Using PBE in GPAW 26.7.0, candidates from 16 crystals of space group P4/mmm are calculated one after the other until one has a mean nearest-neighbour distance within 0.04 Å of 2.48 Å.

Already available for every candidate is the mean atomic mass, listed here.

```
candidate	mean atomic mass (u)
ZrTi2PbS6	58.7
AlCuMo2	70.6
ScAlBi2O6	58.6
CdPbH4	53.9
NaBiSe2	97.5
KNaTa2O6	52.0
FeCo2SnC	60.9
CaTi2PbO6	43.9
FeGe2	67.0
InSn	116.8
TiW	115.9
ZrNbCN	52.5
WMo3	117.9
TiAlRu2	69.2
LuIn2Si	108.2
CoRu2W	111.2
```

Guiding the choice: in earlier results for crystals of space group P4/mmm, those with a higher mean atomic mass mostly had a larger mean nearest-neighbour distance.

A first calculation on LuIn2Si returns 3.02 Å. The result lies above the target, so the search moves to a lower mean atomic mass. FeGe2, at 67.0 u, gives 2.50 Å. This is the crystal we were looking for, so the search stops here.